We want to find, among 9 films that contain tantalum, one with an electron affinity of 3.72 eV give or take 0.07 eV. Each candidate is calculated in turn using GPAW with PBEsol. For reference, the candidates and their band gaps from earlier calculations are:

```
candidate,crystal structure,film,band gap (eV)
TaAgO3(11-20),R-3c,5.5 Å,2.18
TaCrO4(110),I4_1md,7.0 Å,0.75
TaCuS3(001),Pnma,17.5 Å,0.32
LaTaO4(010),Cmc2_1,7.3 Å,3.20
TaPO5(100),P4/nmm,16.2 Å,2.62
LaTaSi2O8(100),I-4m2,10.3 Å,3.03
TaBiTe4(100),Pmn2_1,3.9 Å,1.80
TaVO5(010),P2_1/m,9.3 Å,1.08
TaNbO5(010),Cm,5.8 Å,2.40
```

The search draws on a trend seen in earlier results for films that contain tantalum: a larger band gap mostly comes with a smaller electron affinity.

1. We start with TaAgO3(11-20), which gives 3.45 eV.
2. That is too low, so we move to a crystal with a smaller band gap: TaBiTe4(100), at 1.80 eV. It gives 3.71 eV.

That matches 3.72 eV within the tolerance, so this crystal is the one, found after two runs.